Progress on finding the pressure that gives CdF2 (fluorite) the wanted change in volume per atom

The question for this part of the work was at what pressure the change in volume per atom of CdF2 (fluorite) comes to -4.9 %, within 0.4 %. We answered it with WC calculations in SIESTA. The calculations could only be carried out at 3, 6, 9 and 12 GPa, so the answer has to be read from these settings.

The search opened with a run at 6 GPa, which gave -4.1 %. That was higher than wanted, but one run could not show which way to go, so we probed at 12 GPa as well and found -7.6 %. The runs at 6 GPa and 12 GPa enclose the target, and a run at 9 GPa, between the two, gave -5.9 %. The search ended without a setting that meets the tolerance. The target of -4.9 % lies between the results for the neighbouring settings 6 GPa and 9 GPa, but neither comes close enough, and the nearer of the two is 6 GPa with -4.1 %. A straight line between the two results reaches the target at about 7.3 GPa.